Among 11 crystals that contain niobium, one with a formation energy of -1.66 eV/atom, within 0.09 eV/atom, is sought. Each candidate gets its own r2SCAN calculation in VASP 6.6.1.

The mean atomic mass is already known for every candidate and is listed below.

```json
[
  {"candidate": "TaNb3Ga4O16 (C2)", "mean atomic mass (u)": 41},
  {"candidate": "HfNbN2 (Imma)", "mean atomic mass (u)": 75},
  {"candidate": "Ta2NbMoP4 (Pmm2)", "mean atomic mass (u)": 84},
  {"candidate": "TaNbMo2As8 (Pm)", "mean atomic mass (u)": 89},
  {"candidate": "Ti3NbMn4 (C2/m)", "mean atomic mass (u)": 57},
  {"candidate": "HfTa6NbC4 (Cm)", "mean atomic mass (u)": 117},
  {"candidate": "Li4Nb4SO7 (Cm)", "mean atomic mass (u)": 34},
  {"candidate": "NbNO (C2/m)", "mean atomic mass (u)": 41},
  {"candidate": "HfTiNbWO8 (Pm)", "mean atomic mass (u)": 53},
  {"candidate": "Nb3WMo2C3 (P3m1)", "mean atomic mass (u)": 77},
  {"candidate": "TaNb3As2P2 (Pmm2)", "mean atomic mass (u)": 84}
]
```

Among crystals that contain niobium, a higher mean atomic mass has mostly gone with a higher formation energy in earlier results, so that guides which candidate to try.

Starting with Li4Nb4SO7: -2.45 eV/atom. That is below the target, so the next candidate should have a higher mean atomic mass: HfTiNbWO8, whose mean atomic mass is 53 u. It gives -2.95 eV/atom. The result for HfTiNbWO8 moved away from the target, against the rule of thumb, so the mean atomic mass is not all that counts. The search goes on. To raise the result, the next crystal has a higher mean atomic mass: Ta2NbMoP4, at 84 u. Its calculation gives -0.94 eV/atom. The last two results give a linear estimate of about 73 u for the mean atomic mass. Among the remaining crystals HfNbN2 is closest, at 75 u. It gives -1.60 eV/atom. The search ends here, with this crystal as the answer.